This search varies the biaxial strain in the (001) plane for Ni3PtSi2Ge2 (Pm). The target density is 8.613 g/cm³, within 0.005 g/cm³. Each run is a calculation with PBE in VASP 6.6.1. Only the settings -1.5, -1, -0.5 and 0 % can be computed.

Run 1 is at -0.5 %. It gives 8.647 g/cm³. The value so far is too high. Since stretching a crystal usually lowers its density, the next setting is 0 %. It gives 8.612 g/cm³. The result is close enough to the target. No further run is needed. Interpolation between the runs puts exactly 8.613 g/cm³ at about -0.014 %.